This search looks for the strain along [001] under uniaxial stress that gives Mg4ZrTiO8 (C2/m) a mean nearest-neighbour distance of 2.011 Å, allowing 0.001 Å. All runs are done in LAMMPS 22 Jul 2025 with rigid-ion Morse. Runs are possible only at the following settings: 0, +1.5, +3 and +4.5 %.

Run 1 is made at 0 %. Result: 1.994 Å. +1.5 % is chosen next because the value so far is too low and stretching a crystal usually moves its atoms apart. It gives 2.000 Å. The last two runs define a straight line that meets the target at about +4.3 %. At +4.5 %, the nearest setting available, the result is 2.011 Å. This is within the tolerance of the target, and the search stops after three runs.